The question is which of 10 crystals that contain palladium has a maximum zone-centre phonon frequency without LO shift of 254 cm⁻¹, within 9 cm⁻¹. The maximum zone-centre phonon frequency without LO shift is calculated with PET-MAD-S 1.6 in UPET 0.3.1, one candidate at a time.

Based on earlier calculations, the candidates have the following mean nearest-neighbour distance:

```
candidate    structure  mean nearest-neighbour distance (Å)
Pd6Si2Ge           P-6                                 2.49
Pd3PtSi2Ge2         Pm                                 2.46
La2CdPd2        P4/mbm                                 2.96
InAuPd2Sn2       P-3m1                                 2.78
Pd2Pb3           P-3m1                                 2.93
TaPd8           I4/mmm                                 2.72
CuAgPdSn        Pmn2_1                                 2.77
PdPtSi            Amm2                                 2.45
KAgPdBr4          Pmmm                                 2.68
HgPdP4              Pc                                 2.29
```

Going by earlier results for crystals that contain palladium, those with a larger mean nearest-neighbour distance mostly have a lower maximum zone-centre phonon frequency without LO shift. This guides which one to try. Starting with PdPtSi, the result is 359 cm⁻¹. Too high. Moving to a larger mean nearest-neighbour distance, the next candidate is KAgPdBr4 at 2.68 Å, giving 250 cm⁻¹. This crystal matches 254 cm⁻¹ within tolerance, which ends the search.